Volume per atom of CsAu (CsCl type) as a function of strain along [001] under uniaxial stress

For CsAu (CsCl type), we look for the strain along [001] under uniaxial stress that gives a volume per atom of 36.237 Å³ within 0.020 Å³. The volume per atom is calculated with PBEsol, using GPAW 26.7.0. Runs can be done at -3.6, -2.4, -1.2 and 0 %, and at no other setting.

Run 1 is at -3.6 % and gives 35.928 Å³. The next run uses -1.2 % and gives 36.235 Å³. This choice follows from two facts: the value so far is too low, and stretching a crystal usually gives it more volume. This is within the tolerance, so the search ends.